Among 12 crystals that contain molybdenum, a crystal with a Fermi velocity of 2.604 ×10⁵ m/s ± 0.200 ×10⁵ m/s is sought. Candidates are calculated one after another using VASP 6.6.1 at the rSCAN level. These calculations start from structures relaxed with a different method, PBE.

Known values of the mean atomic mass for all candidates are given in the following table.

| candidate | structure | mean atomic mass (u) |
|---|---|---|
| VMoN2 | P-6m2 | 43.73 |
| WMoN2 | P-3m1 | 76.95 |
| NbMoN2 | P-6m2 | 54.22 |
| WMoN2 | P-6m2 | 76.95 |
| WMoN2 | P4/mmm | 76.95 |
| NbMoCN | P3m1 | 53.72 |
| W2Mo | Fmmm | 154.54 |
| TaMoN2 | P-6m2 | 76.23 |
| NbMo | CsCl type | 94.43 |
| TiMoN2 | P-6m2 | 42.96 |
| CoRu2Mo | P-6m2 | 89.26 |
| TaMoB2 | R-3m | 74.63 |

For crystals that contain molybdenum, earlier results indicate that the Fermi velocity is mostly higher where the mean atomic mass is higher. The candidates are chosen on this basis.

NbMoCN was calculated first and yielded 3.644 ×10⁵ m/s. To bring the value down, the search moved to a lower mean atomic mass: TiMoN2, with 42.96 u, gave 2.521 ×10⁵ m/s. The result lies within the tolerance, and the crystal is taken as the one that was looked for.